Target: volume per atom of GaFe3 (Cu3Au type) equal to 12.19 Å³ within 0.01 Å³, varying strain along [001] under uniaxial stress. Method PET-OMat-S, code UPET 0.3.1. Only -1.5, 0, +1.5 and +3 % can be run, and nothing in between.

I began at +3 % and got 12.29 Å³.

The value so far is too high. Since stretching a crystal usually gives it more volume, the next setting to try is +1.5 %, which gives 12.24 Å³.

The last two runs, joined by a straight line, reach the target at roughly 0.0 %. At 0 %, the nearest possible setting, the result is 12.21 Å³.

From a linear estimate the target lies at about −1.0 %, so next is −1.5 %, the closest available. It gives 12.19 Å³.

That is within the tolerance of the target, so the search stops here after four runs.

Below is the complete record of runs, in chronological order.

| strain (%) | volume per atom (Å³) |
|---|---|
| 3 | 12.29 |
| 1.5 | 12.24 |
| 0 | 12.21 |
| −1.5 | 12.19 |